# Finding the biaxial strain in its plane that gives GeSb2Te2Se2 (single layer) a desired minimum direct gap

This section seeks the biaxial strain in its plane at which GeSb2Te2Se2 (single layer) attains a minimum direct gap of 0.85 eV, to within 0.02 eV, using GLLB-SC as implemented in GPAW 26.7.0. The crystal structures used in these calculations had previously been relaxed with rev-vdW-DF2. Calculations are available only at 0, +1.2, +2.4 and +3.6 %, so the answer can be given only in terms of these settings.

A first calculation at 0 % gives a value of 0.97 eV.

The opening run used a setting at the limit of the range, and its value turned out to be too high. This left only one side of the range open, so the search moved on to +1.2 %, where the value was 0.86 eV. This falls within the tolerance around the target of 0.85 eV, so the search closes after two runs.